The aim is to find the biaxial strain in the (010) plane giving TaWMo4P6 (Pmm2) a strain normal to the plane of -0.783 %, accurate to 0.100 %. Each run is a PET-MAD-S 1.6 calculation in UPET. The set of possible runs is fixed: -1.6, -0.8, +0.8 and +1.6 %.

The search begins with a run at -1.6 %, giving 1.002 %. As a crystal that is stretched in a plane usually gets thinner across it, and the result so far is too high, +0.8 % is tried next. It yields -0.524 %.

The last step went the right way but not far enough, so the next run is at +1.6 %, further on. It gives -1.022 %. The search ends without a match. +0.8 % and +1.6 % are adjacent settings whose results bracket -0.783 %, yet both fall outside the tolerance. +1.6 % comes closest, giving -1.022 %. Interpolating linearly between them puts the target at roughly +1.22 %.